What we set out to find was the strain along [001] under uniaxial stress that brought the minimum direct gap of HfO2 (P4_2/nmc) to 4.398 eV within 0.020 eV, using AM05 calculations in SIESTA. Only the settings -2.4, -1.2, 0, +1.2 and +2.4 % are admissible for the calculations.

Our first try was at 0 %, which came out at 4.676 eV. The value was above the target, but a single point did not show the direction, so we tried −2.4 % next and got 4.402 eV. That fell inside the tolerance, and we were done after two runs.